I sought the shear strain between [11-20] and [1-100] at which the mean nearest-neighbour distance of ZrHf2S6 (P-3m1) reaches 2.547 Å within 0.001 Å, using optB88-vdW calculations in CP2K 2026.2. Calculations can be carried out only at the following settings: 0, +1.5, +3 and +4.5 %.

The first run, at +4.5 %, gave 2.530 Å. My first run, at an end of the range of settings, fell short of the target. With every remaining setting on one side of it, I continued with +3 % and obtained 2.536 Å. The last two runs, joined by a straight line, point to about +0.3 %. At 0 %, the closest available setting, I obtained 2.549 Å. With the target enclosed by the runs at 0 % and +3 %, the next calculation used +1.5 % and yielded 2.543 Å. No available setting reached the target. The neighbouring settings 0 % and +1.5 % gave results on either side of 2.547 Å, but neither fell within the tolerance. The closer of the two was 0 %, with 2.549 Å, and a linear interpolation between them places the target at about +0.5 %.